Selecting films with (11-20) faces by ionisation energy

The search looks among 11 films with (11-20) faces for one with an ionisation energy of 4.94 eV ± 0.05 eV. Candidates are calculated one by one with PBE+D3(BJ) in GPAW. All calculations used structures relaxed beforehand with PBE.

Values of band gap from earlier calculations are available for all candidates and are shown in the following table.

```
candidate          crystal structure                    film  band gap (eV)
Li4CdP2(11-20)                  R-3m                   6.6 Å            0.9
Al5B5P2N8(11-20)                   –   7 Å, P at the surface            1.7
ZnSiN2(11-20)                   R-3m                   5.7 Å            1.1
Ga2AsN(11-20)                   P3m1                   5.4 Å            0.5
MgCd2Te3(11-20)                 P3m1                   7.0 Å            1.8
CaClF(11-20)                P6_3/mmc                   7.8 Å            5.3
In4CdAs4S(11-20)                 R3m                   6.5 Å            0.7
AlGaAsN(11-20)                  P3m1                   3.6 Å            2.2
Sr2AgAuBi2(11-20)              P-6m2                   9.8 Å            0.3
CdTe(11-20)                 wurtzite                   7.0 Å            1.8
Be3Se2O(11-20)                     –  11 Å, O at the surface            3.2
```

Earlier results show a trend for films with (11-20) faces. Those whose band gap is larger mostly have a higher ionisation energy, and this guides the selection.

Candidate 1, ZnSiN2(11-20), yields 5.42 eV. To bring the value down, Sr2AgAuBi2(11-20) is chosen for its smaller band gap of 0.3 eV. It yields 3.82 eV. From a straight line through the last two points, the target lies at a band gap of about 0.9 eV, so Li4CdP2(11-20), the nearest remaining candidate at 0.9 eV, is next and gives 4.20 eV. Based on the results so far and the search rule, the wanted crystal should have a band gap between 0.9 eV and 1.1 eV. None of the untried candidates lies in this range. The closest result was that of ZnSiN2(11-20), at 5.42 eV.